# Finding the biaxial strain in the (001) plane at which MnN (I4/mmm) reaches a chosen density

For MnN (I4/mmm), the question is what biaxial strain in the (001) plane gives a density of 6.98 g/cm³, within 0.02 g/cm³. Runs at different settings were calculated in the unnamed plane-wave code with LDA. Calculations can only be carried out at the following settings: -1, 0, +1 and +2 %.

A first run is made at 0 %, and it gives 7.10 g/cm³.

The current result is too high. From physics it is known that stretching a crystal usually lowers its density. Following this, the next run used +1 % and gave 6.99 g/cm³.

This is within the tolerance of the target, so the search ends here.